### Which pressure gives Cu5W (P6_322) the lattice parameter c we want?

For Cu5W (P6_322), the aim is a lattice parameter c of 8.34 Å, within 0.01 Å. The question is what pressure gets there, and EAM calculations in LAMMPS 22 Jul 2025 answer it. The calculations can only be run at a fixed set of settings: 0, 3, 6, 9 and 12 GPa.

At 0 GPa, the starting point, the result is 8.53 Å. It is well established that pressure usually shortens the lattice parameters. Given that the current value is too high, 6 GPa is the natural next choice, and it yields 8.39 Å.

A straight line through the last two runs reaches the target at about 8.1 GPa. The nearest available setting is 9 GPa, which gives 8.34 Å. Close enough: the search is complete.